This entry records a search among 9 crystals of four elements for one with a minimum direct gap of 1.33 eV, within 0.07 eV. Candidates are calculated one after another with PBE, using VASP 6.6.1.

Each candidate's formation energy is already known from earlier work and is given in the table below.

```
candidate            formation energy (eV/atom)
HfTiPb2Se6 (Pmm2)                        -0.776
MgZnB4C4 (P2/m)                          -0.016
Y2Al3BN6 (Cm)                            -1.091
LuY2ClO4 (P4/mmm)                        -3.268
Sc2ZrPbO6 (R32)                          -2.822
Al2BAsN4 (Pm)                            -0.494
Y2BiSbO7 (Imma)                          -2.393
Ba2CaSn3O9 (P4/mmm)                      -2.136
Sr2TiSnO6 (Amm2)                         -2.665
```

Candidates are picked using a trend seen in earlier results for crystals of four elements, where a higher formation energy mostly goes with a smaller minimum direct gap. The first calculation, for LuY2ClO4, gives a minimum direct gap of 2.21 eV. As the result is too high, the search moves to a higher formation energy, choosing Ba2CaSn3O9 (-2.136 eV/atom). This gives 1.33 eV. That matches the target of 1.33 eV, and the search stops after two runs.